Looking through crystals that contain sulfur for a given band gap

Which of these 15 crystals that contain sulfur has a band gap of 3.11 eV, within 0.10 eV? We find out by running HSE06 in VASP on one candidate at a time. The geometry comes from another method: we relax each crystal structure with LDA before computing anything else.

We start with what we have, the mean atomic mass of every candidate:

| candidate | structure | mean atomic mass (u) |
|---|---|---|
| Sc2CdS4 | P1 | 47.22 |
| ZrTiSn2S2O4 | I4mm | 50.46 |
| Na2H2SO | Pm | 16.01 |
| Pb4Se3S | Imm2 | 137.22 |
| Mg3Cd5S8 | Pm | 55.72 |
| ZnCdSeS | R3m | 72.21 |
| Mg3ZnCd4S8 | Pm | 52.78 |
| Hg4SeS3 | P3m1 | 122.19 |
| Ge4Te2SeS | C2/m | 82.09 |
| ZnCdHgS3 | Imm2 | 79.09 |
| ZnHgTeS | P3m1 | 106.41 |
| Hg4SeS3 | P-43m | 122.19 |
| Al2CS | P3m1 | 24.51 |
| Zn4Se3S | Cm | 66.31 |
| Ca2ZrTiS2O4 | I4mm | 34.74 |

For crystals that contain sulfur, earlier results tell us something useful: when the mean atomic mass is higher, the band gap is mostly smaller. So we let the mean atomic mass steer the search.

We try Pb4Se3S first and find 1.56 eV. Too low. We move to a lower mean atomic mass and take Ge4Te2SeS, whose mean atomic mass is 82.09 u. It gives 0.28 eV. The rule of thumb fails for Ge4Te2SeS, whose result moves away from the target. We note that mean atomic mass isn't all that counts and keep going. Since we're below the target, we try Na2H2SO, with its lower mean atomic mass of 16.01 u. It gives 4.39 eV. A straight line through the last two results aims at a mean atomic mass near 36.59 u. So we run Ca2ZrTiS2O4, whose mean atomic mass of 34.74 u is the closest left, and get 3.45 eV. If we draw a straight line through the last two points, the target sits near a mean atomic mass of 41.51 u. The closest remaining candidate is Sc2CdS4, at 47.22 u, and it gives 3.20 eV. Here we find it: this is the crystal we are after.